Picking a crystal by density among crystals that contain silicon

The goal is to find, among 15 crystals that contain silicon, a crystal whose density is 10.5 g/cm³ to within 0.3 g/cm³. The density was computed with MACE-MPA-0 in MACE 0.3.16, candidate by candidate. For each candidate, the mean atomic mass is already available:

```json
[
  {"candidate": "LaSiO (R-3m)", "mean atomic mass (u)": 61},
  {"candidate": "Al7Si7Ge2 (P3m1)", "mean atomic mass (u)": 33},
  {"candidate": "CrFe4SiB2 (I4/mcm)", "mean atomic mass (u)": 41},
  {"candidate": "SiPbO4 (I-4)", "mean atomic mass (u)": 50},
  {"candidate": "TaNbV2Si4 (Pmmm)", "mean atomic mass (u)": 61},
  {"candidate": "HfSi2SnO8 (P2/m)", "mean atomic mass (u)": 40},
  {"candidate": "Y10Si3Ge3 (P-62m)", "mean atomic mass (u)": 74},
  {"candidate": "Zr3TaSi4 (Pm)", "mean atomic mass (u)": 71},
  {"candidate": "Pd2Pt2Si3Ge (Pm)", "mean atomic mass (u)": 95},
  {"candidate": "Si6GePb2C7 (P3m1)", "mean atomic mass (u)": 46},
  {"candidate": "ZnSiO3 (R-3c)", "mean atomic mass (u)": 28},
  {"candidate": "Ni6PtRuSi8 (Pm)", "mean atomic mass (u)": 55},
  {"candidate": "HfTaSiC (P4/mmm)", "mean atomic mass (u)": 100},
  {"candidate": "Si2GeSn3O12 (P2)", "mean atomic mass (u)": 38},
  {"candidate": "CaMgSiCO6 (R3)", "mean atomic mass (u)": 20}
]
```

What helps here is that, in earlier results for crystals that contain silicon, a higher mean atomic mass has mostly come with a higher density. So the mean atomic mass can guide which one to check. I started with HfSi2SnO8, which gives 6.5 g/cm³. That's below the target. Next is Y10Si3Ge3, whose mean atomic mass is higher at 74 u, and it gives 5.0 g/cm³. Y10Si3Ge3 went in the opposite direction to what the mean atomic mass suggested, so the mean atomic mass is only a rough guide. Since the result is below the target, I picked a crystal with a higher mean atomic mass, HfTaSiC with 100 u, and got 11.2 g/cm³. Going by a straight line through the last two results, the target sits at roughly 97 u in mean atomic mass. Next is Pd2Pt2Si3Ge (95 u), the closest match left, at 10.3 g/cm³. This crystal fits 10.5 g/cm³, which means the search is over after four runs.